I now ask what share of Pb replaced by Si brings the density of PbO2 (rutile) to 9.3 g/cm³, allowing a tolerance of 0.3 g/cm³. To find out, I carried out a series of PET-OMAD-S calculations in UPET 0.3.1. Calculations are available only at the following settings: 0, 25, 50, 75 and 100 %.

A first calculation at 50 % yields 7.5 g/cm³. Being below the target, this result calls for a second run to establish the direction. At 25 % I obtain 8.6 g/cm³.

A straight line through the last two runs reaches the target at about 9 %. The nearest available setting is 0 %, and there I obtain 9.3 g/cm³. With this result inside the tolerance, no further runs are needed. The search took three runs.